Which of 13 sheets that contain hydrogen has an ionisation energy of 6.069 eV, within 0.100 eV? To answer this, the ionisation energy is computed with rev-vdW-DF2, using VASP, for one candidate at a time. Earlier calculations give the band gap of each candidate, as listed in the following table.

```
candidate                       form  band gap (eV)
SnPHO3                  single layer            4.0
SiH                     single layer            2.2
NiH2O2                  single layer            0.7
MoSiH4N2                single layer            1.8
CdH2O2                      2 layers            1.9
Mg2H2O3                     2 layers            2.5
Si3H       parallel, H over a hollow            0.9
As3H5O10                single layer            3.3
GeH                         3 layers            0.8
ZnCdH4O4                single layer            2.1
LiH2NO3                     2 layers            2.5
PbHClO                      2 layers            2.9
ScHO2                   single layer            3.8
```

Earlier results for sheets that contain hydrogen indicate that the band gap and the ionisation energy mostly rise together. Candidates with a larger band gap are therefore expected to have a higher ionisation energy.

1. Starting with Si3H, the search obtains an ionisation energy of 4.828 eV.
2. The value falls short of the target. The next choice is CdH2O2, which has a larger band gap of 1.9 eV, and the calculation gives 4.538 eV.
3. The calculation for CdH2O2 does not follow the expected trend and takes the result further from the target. This indicates that more than the band gap is involved, and the search carries on. Because the last result is too low, the search moves to a crystal with a larger band gap, namely As3H5O10 (3.3 eV). The result is 7.949 eV.
4. This is too high, so the next candidate should have a smaller band gap: ZnCdH4O4, with 2.1 eV. It gives 4.356 eV.
5. A straight line fitted to the previous two results reaches the target at a band gap of about 2.7 eV. Of those not yet calculated, PbHClO (2.9 eV) comes nearest and yields 6.097 eV.

This crystal meets the target of 6.069 eV within the tolerance, and the search ends after five runs.